## Which of the crystals that contain gallium meets the minimum direct gap requirement

The goal is a minimum direct gap of 2.29 eV, within 0.10 eV, and the candidates are 12 crystals that contain gallium. Calculations with G0W0@PBEsol in VASP are done for one candidate at a time. The structures used here come from an earlier relaxation with PBEsol. The known mean atomic mass of all candidates is listed below.

| candidate | structure | mean atomic mass (u) |
|---|---|---|
| Y3GaN4 | P-43m | 49 |
| GaInCu2O4 | P-3m1 | 47 |
| ScGaN2 | P-3m1 | 36 |
| GaInN2 | R-3m | 53 |
| AlGa2As2P | Imm2 | 58 |
| GaAl3N4 | Pm-3m | 26 |
| YGaN2 | P-4m2 | 47 |
| ScGaIn2N4 | P3m1 | 50 |
| GaBSbP | P3m1 | 58 |
| Y2AlGaO6 | P-6m2 | 37 |
| GaN | zinc blende | 42 |
| GaIn2AsP2 | Imm2 | 73 |

Since earlier results for crystals that contain gallium mostly pair a higher mean atomic mass with a smaller minimum direct gap, the mean atomic mass of each candidate serves as a guide to its minimum direct gap.

We start with GaInN2, which gives 1.28 eV. Since the value is too low, the next choice is GaN, with a lower mean atomic mass of 42 u. The result is 2.92 eV. Since the value is too high, the next choice is GaInCu2O4, with a higher mean atomic mass of 47 u. The result is 2.27 eV. This is the crystal the search was looking for.